So, for MgCdCu4Si2Se8 (Pm), we're looking for the biaxial strain in the (001) plane where the band gap comes out at 0.85 eV, within 0.01 eV. Each run is a PBE calculation in SIESTA. Just so it's clear where the structures come from, they had been relaxed with PBEsol beforehand, not with the method used for these values. The runs available to us cover -2, -1, 0, +1 and +2 %, and nothing in between.

The first run, at 0 %, gives 0.76 eV. Lower than we want. A single run can't show the direction, so we take +2 % next and get 0.63 eV. Drawing a straight line through these two points, the target falls at roughly −1.4 %. We go to −1 %, the closest setting we can use, and get 0.81 eV. A linear estimate from the last two runs points to about −1.7 %. Taking the nearest available setting, −2 %, we get 0.86 eV. That is within the tolerance, so we stop.